The question is at which pressure the lattice parameter a of LiI (rock salt) comes to 5.9335 Å, within 0.0100 Å. The runs use r2SCAN+SOC in VASP. Calculations can be done at 0, 1, 2, 3 and 4 GPa and at no other setting.

At 2 GPa, the first run gives 5.8623 Å.

The value so far is too low. Since pressure usually shortens the lattice parameters, the next setting is 1 GPa. It gives 5.9341 Å.

The result is close enough to the target. No further run is needed.